A search among crystals that contain phosphorus for a given Young's modulus

Among 10 crystals that contain phosphorus, a crystal with a Young's modulus of 34.9 GPa, within 4.0 GPa, is sought. Each candidate is calculated in turn with r2SCAN using VASP.

The volume per atom of each candidate is known from earlier calculations and is listed below.

```
candidate          volume per atom (Å³)
Al4As3P (Pmm2)                    22.24
K5SrCaP3 (I-4m2)                  32.44
InP (P4_2/mnm)                    27.12
Al2GaSbP2 (P3m1)                  23.21
CaCd2P2 (P-3m1)                   22.46
InP (zinc blende)                 25.74
K5Ca2P3 (I4/mmm)                  31.18
In2BiP (P-4m2)                    31.64
AlBP2 (R3m)                       16.00
Si3P4 (P-43m)                     18.69
```

Among crystals that contain phosphorus, those with a larger volume per atom have mostly had a lower Young's modulus in earlier results, and the search uses this as a guide.

The search starts with K5Ca2P3, which gives 39.8 GPa. Too high. Moving to a larger volume per atom, the next candidate is In2BiP (31.64 Å³), with a result of 56.6 GPa. The result of In2BiP did not follow the working rule and moved away from the target. Other factors besides the volume per atom are involved, and further candidates are calculated. With the result too high, the search turns to a larger volume per atom. K5SrCaP3, with 32.44 Å³, gives 36.0 GPa. The search ends here, since this crystal meets the target within the tolerance.